Worked example: the biaxial strain in the (0001) plane at which MgI2 (CdI2 type) reaches a given volume per atom

Here the biaxial strain in the (0001) plane is varied until the volume per atom of MgI2 (CdI2 type) lies within 0.090 Å³ of 32.865 Å³. Every run uses PBE+D3(BJ) and the program GPAW 26.7.0. The calculations can be carried out only at the following settings: -1.2, 0, +1.2 and +2.4 %.

The opening run is made at +1.2 %, and it returns 34.068 Å³. As the current value is too high and stretching a crystal usually gives it more volume, the search moves to -1.2 %. This gives 32.925 Å³. This lies within the tolerance, so we are finished after two runs.